We seek the thickness of a film with (10-10) faces at which the density of states near the Fermi level of Zr (hcp) comes to 1.65 states/eV per atom, within 0.01 states/eV per atom. Each run is a calculation with r2SCAN in VASP. Before these calculations, the structures were relaxed with PBEsol. Only the settings 5.5, 8.3, 11 and 13.8 Å can be computed.

A first calculation at 11 Å gives 1.24 states/eV per atom. The result lies below the target. A single run cannot reveal the trend, so the next run is at 5.5 Å. The value there is 1.67 states/eV per atom. Since the target falls between the values at 5.5 Å and 11 Å, we try 8.3 Å. The result is 1.65 states/eV per atom. This lies within the tolerance. The search ends here.